Goal: among 11 crystals of space group Cm, find one whose minimum direct gap is 0.97 eV within 0.07 eV. Method: LDA calculations in SIESTA, one candidate after another. The following table gives the volume per atom of the candidates, taken from earlier calculations.

```
candidate   volume per atom (Å³)
Y3Sc2In3N8                  12.7
YSc2InO6                    12.6
AlIn2AsP2                   24.1
Y3Sc2Ga3N8                  12.2
Zn4TeSe2S                   22.6
MgZnO2                      11.5
Y3Sc2Al3N8                  11.8
W2SeS3                      17.6
ScGa3O6                     10.3
YGaN2                       14.0
Zn5Te4Se                    26.6
```

For crystals of space group Cm, earlier results give a useful rule: when the volume per atom is larger, the minimum direct gap is mostly smaller. The choice below follows this rule.

1. We start with Y3Sc2Al3N8, which gives 1.29 eV.
2. The value exceeds the target, so a crystal with a larger volume per atom comes next. For YGaN2, with 14.0 Å³, the result is 1.45 eV.
3. YGaN2 gives a result further from the target, although the rule of thumb suggested otherwise. Other factors besides the volume per atom play a role. The search continues. To lower the result, we choose a larger volume per atom. The candidate W2SeS3 (17.6 Å³) gives 1.53 eV.
4. Against the expected tendency, W2SeS3 moved the result away from the target. The volume per atom alone does not determine the outcome. The search goes on. To lower the result, we choose a larger volume per atom. The candidate Zn4TeSe2S (22.6 Å³) gives 1.08 eV.
5. From the last two results, a straight line points to a volume per atom near 23.8 Å³. AlIn2AsP2 is nearest among those left, with 24.1 Å³, and gives 1.00 eV.

No further crystals need to be checked, because this result is within the tolerance. This crystal is the one that was looked for.